**Selecting from crystals that contain indium by volume per atom**

The search covers 10 crystals that contain indium, and ends when a candidate with a volume per atom of 24.521 Å³, within 0.700 Å³, is found. Each PW91 calculation is done in SIESTA.

The table below gives the known mean atomic mass of every candidate.

| candidate | structure | mean atomic mass (u) |
|---|---|---|
| InH2F | P4/mmm | 34.0 |
| In7Sb4P3 | R3m | 98.8 |
| ScInO3 | R32 | 41.6 |
| In2SbP | R3m | 95.6 |
| GaInBiAs | R3m | 117.1 |
| Sr6AlInN6 | P-6 | 53.7 |
| In2AsP | R-3m | 83.9 |
| In5Sb4As | R3m | 113.6 |
| AlInSbAs | P3m1 | 84.6 |
| InAu2 | P6_3/mmc | 169.6 |

In earlier results for crystals that contain indium, those with a higher mean atomic mass have mostly had a larger volume per atom. This trend, which holds for crystals that contain indium, is used to guide the choice.

Sr6AlInN6 is tried first and gives 20.257 Å³.

The result falls short of the target, so a crystal with a higher mean atomic mass is needed. In2AsP, with 83.9 u, gives 23.049 Å³.

The last two results, joined by a straight line, reach the target at a mean atomic mass of approximately 99.8 u. The next candidate is therefore In7Sb4P3 (98.8 u), giving 32.424 Å³.

On a linear estimate, the target corresponds to a mean atomic mass near 86.2 u. Among the remaining crystals AlInSbAs is closest, at 84.6 u, and its result is 30.156 Å³.

The search ended without a match. Going by the results so far and the rule that guided the search, the wanted crystal should have a mean atomic mass between 83.9 u and 84.6 u, but none of the untried candidates falls within that range. The closest result was that of In2AsP, at 23.049 Å³.